A search among crystals of space group R-3m that contain selenium for a given mean nearest-neighbour distance

The search covers 12 crystals of space group R-3m that contain selenium. The goal is a mean nearest-neighbour distance of 2.898 Å, within 0.020 Å. Each candidate is calculated in turn with PBE in SIESTA 5.4.2. The mean atomic mass of each candidate is already known:

```
candidate  mean atomic mass (u)
MnCdSe2                   81.32
Mg2SeS                    39.91
Pb4Se3S                  137.22
Pb4TeSe3                 149.16
NaLuSe2                   88.98
NaYSe2                    67.46
Pb2SeS                   131.36
MgZnSe2                   61.91
Mg3ZnSe4                  56.77
NaInSe2                   73.94
AlCuSe2                   62.12
Zn2TeSe                   84.33
```

In crystals of space group R-3m that contain selenium, mean atomic mass and mean nearest-neighbour distance mostly rise together, according to earlier results. So a higher mean atomic mass points to a larger mean nearest-neighbour distance. This guides the choice.

Zn2TeSe goes first and gives 2.763 Å.

This is below the target. A candidate with a higher mean atomic mass is needed, and NaLuSe2 (88.98 u) is chosen. It gives 2.886 Å.

This is the crystal that was sought. The search ends.